To find a crystal with a Young's modulus of 84.1 GPa, within 10.0 GPa, among 14 crystals that contain aluminium, we calculate the Young's modulus of the candidates one by one, with PBE in VASP. Earlier calculations give the formation energy of each candidate, as listed below.

| candidate | formation energy (eV/atom) |
|---|---|
| Al3SbP2 (Imm2) | -0.43 |
| Sc3AlN4 (P4/mmm) | -1.65 |
| MgAl (WC type) | 0.04 |
| AlAuSe2 (P6_3/mmc) | -0.53 |
| Al3GaIn2P6 (P31m) | -0.44 |
| TaAlO4 (Cmmm) | -2.89 |
| Al2CuAg (R3m) | -0.04 |
| Li2ZnAl (Heusler) | -0.13 |
| ScAlP2 (P3m1) | -0.74 |
| AlInAs2 (P-4m2) | -0.35 |
| BeAl2Ni3 (P-3m1) | -0.55 |
| Al2CuAg2 (Immm) | -0.03 |
| Al4As3P (Pm) | -0.25 |
| AlGa2N3 (I-4m2) | -0.77 |

We are guided by earlier results for crystals that contain aluminium, in which those with a higher formation energy mostly show a lower Young's modulus. Our first choice is Sc3AlN4. The result is 373.0 GPa. Since the value is too high, we pick a candidate with a higher formation energy. That is MgAl, at 0.04 eV/atom, which yields 56.9 GPa. The straight line through the two most recent results meets the target at a formation energy near -0.11 eV/atom. So Li2ZnAl is next, at -0.13 eV/atom, and it gives 56.5 GPa. Li2ZnAl did not behave as the rule of thumb predicts, since its result moved away from the target. So the formation energy is not everything, and we continue. Since the value is too low, we pick a candidate with a lower formation energy. That is AlInAs2, at -0.35 eV/atom, which yields 80.3 GPa. This is the crystal we were looking for, and the search ends here.